Crystals that contain bromine screened for a target density

Which of 12 crystals that contain bromine has a density of 5.4 g/cm³, within 0.1 g/cm³? To answer this, the density was calculated for one candidate at a time with PET-OMat-S+D3(BJ) in UPET.

The mean atomic mass is already known for every candidate and is listed below.

| candidate | mean atomic mass (u) |
|---|---|
| Cs2BrCl (R-3m) | 95.29 |
| Cs2CaZnBr6 (Fm-3m) | 85.07 |
| Li4Br3Cl (Pm-3m) | 37.87 |
| Cs2Ca2BrCl5 (I4/mmm) | 60.31 |
| Bi4AsTe3SeBr (Cm) | 145.25 |
| CaBr2 (Pnnm) | 66.63 |
| CaCdBr4 (C2/m) | 78.68 |
| BaSbBr (Fdd2) | 113.00 |
| CsCaBrCl2 (P4/mmm) | 64.76 |
| CsRbAl2BrCl5 (Imm2) | 52.95 |
| ZrCdBr2O2 (P4mm) | 65.91 |
| CsHgBr3 (P6_3/mmc) | 114.64 |

Earlier results for crystals that contain bromine show that those with a higher mean atomic mass mostly have a higher density. This trend guided the choice of candidates. To begin, CsRbAl2BrCl5 is taken, giving a density of 3.0 g/cm³. Since the value falls short, a candidate with a higher mean atomic mass comes next. That is CsHgBr3 (114.64 u), which gives 5.4 g/cm³. This crystal is therefore the one sought, and the search ends here.